# Volume per atom across crystals of space group P6/mmm that contain boron: progress toward a match

Which of 12 crystals of space group P6/mmm that contain boron has a volume per atom of 13.729 Å³, within 0.300 Å³? To answer this, we calculated the volume per atom of the candidates one at a time, with SevenNet-0 in SevenNet. The mean atomic mass of every candidate is already known and is listed in the table below.

```
candidate	mean atomic mass (u)
TiB2	23
NaPt3B	124
YNi4B	56
VB2	24
CrB2	25
ScB2	22
MnB2	26
MoB2	39
MgB2	15
HfB2	67
LaRh3B2	78
ZrB2	38
```

The selection was guided by the trend seen earlier for crystals of space group P6/mmm that contain boron, in which a higher mean atomic mass mostly comes with a larger volume per atom. We began with YNi4B and obtained a volume per atom of 12.445 Å³. With the value below the target, we moved to HfB2, whose mean atomic mass of 67 u is higher, and found 9.963 Å³. Contrary to the trend we had relied on, HfB2 moved the result away from the target, which tells us that more than the mean atomic mass is at work. We went on with the search. Since the value lay below the target, the next candidate was NaPt3B, which has a higher mean atomic mass of 124 u, and its calculation returned 15.198 Å³. Since the value lay above the target, the next candidate was LaRh3B2, which has a lower mean atomic mass of 78 u, and its calculation returned 13.926 Å³. With this result the sought crystal had been found, and no further candidates were examined.